## Worked example: the thickness of a film with (110) faces at which BeS (zinc blende) reaches a given mean nearest-neighbour distance

Worked exercise: using r2SCAN in GPAW, determine the thickness of a film with (110) faces for which the mean nearest-neighbour distance of BeS (zinc blende) equals 2.0665 Å to within 0.0020 Å. The settings at which a run can be made are 5.2, 10.3, 15.5 and 20.7 Å, and none besides.

The opening run is made at 5.2 Å, and it returns 2.0484 Å. With the first run made at a limit of the range and its value too low, settings on only one side are left for consideration. 15.5 Å is selected next. The result is 2.0823 Å. With the target bracketed by 5.2 Å and 15.5 Å, the next trial is at 10.3 Å, which returns 2.0669 Å. This lies within the tolerance, so we are finished after three runs.